The question here is which pressure gives MgGeO3 (P4mm) a volume per atom of 11.392 Å³, to within 0.010 Å³. Calculations with PET-OMat-S+D3(BJ), run in UPET, are used to answer it. Calculations are available only at the following settings: 0, 0.5, 1 and 1.5 GPa.

We begin at 0 GPa, which yields 11.549 Å³. Because pressure lowers the volume per atom, a result that is too high tells us which side to search next. The protocol takes 0.5 GPa and obtains 11.486 Å³. The last step went the right way but not far enough, so the next run is at 1 GPa, further on. It gives 11.393 Å³. With this the target of 11.392 Å³ is met within the tolerance, and the search is complete.